**Finding a given effective hole mass among crystals that contain hydrogen**

The question is which of 13 crystals that contain hydrogen has an effective hole mass of 1.087 mₑ, within 0.070 mₑ. The effective hole mass is calculated with r2SCAN in VASP, one candidate at a time. The minimum direct gap for each candidate, from earlier calculations:

```
candidate,minimum direct gap (eV)
CaGaSnH (P3m1),1.26
GaIn3H12 (R-3m),2.32
SrAsH (R3m),1.99
CsSrH3 (cubic perovskite),3.25
CsCaH3 (cubic perovskite),3.63
Rb3SiH7 (P4/mbm),3.55
SrGeH2O4 (I-42d),4.99
RbHO (Cmcm),3.87
CaGaSiH (P3m1),1.55
CsH (rock salt),2.67
KLaMgH6 (P3m1),3.36
PbP2H5CI3 (Amm2),1.63
CaGaGeH (P3m1),1.36
```

For crystals that contain hydrogen, earlier results show a larger effective hole mass mostly in those with a larger minimum direct gap. The search follows this.

1. First candidate: SrGeH2O4, giving 2.966 mₑ.
2. Too high. I moved to a smaller minimum direct gap with GaIn3H12 (2.32 eV), which gives 0.390 mₑ.
3. The last two results give a linear estimate of about 3.04 eV for the minimum direct gap. Among the remaining candidates, CsSrH3 is nearest at 3.25 eV. It gives 0.924 mₑ.
4. A linear estimate through the last two results puts the minimum direct gap at about 3.53 eV. The nearest remaining crystal, Rb3SiH7 at 3.55 eV, gives 1.108 mₑ.

This is the crystal in question. The search is finished after four runs.